### A search among crystals of space group R-3m for a given density

This search covers 11 crystals of space group R-3m. We seek a density of 7.16 g/cm³ within 0.20 g/cm³. Each candidate is calculated in turn with PBEsol in the unnamed code.

The known mean atomic masses of the candidates are as follows.

| candidate | mean atomic mass (u) |
|---|---|
| Hf2PC | 100.0 |
| Sr3P2O8 | 34.8 |
| MgTi | 36.1 |
| GeP3 | 41.4 |
| Zr3NbC2N2 | 52.3 |
| InCuO2 | 52.6 |
| Ag5PBr2 | 91.3 |
| Al2HgSe2 | 82.5 |
| MgPd4O8 | 44.5 |
| Sc2AsTe | 73.1 |
| LiVS2 | 30.5 |

Earlier results for crystals of space group R-3m show that a higher mean atomic mass mostly goes with a higher density. This guides the choice.

1. A first calculation, for GeP3, gives 4.03 g/cm³.
2. Below the target, the search moves to a higher mean atomic mass and takes Sc2AsTe (73.1 u). This gives 5.50 g/cm³.
3. Since the value is too low, we try Ag5PBr2. Its mean atomic mass of 91.3 u is higher. The result is 7.02 g/cm³.

The result is close enough to 7.16 g/cm³, so this is the crystal looked for.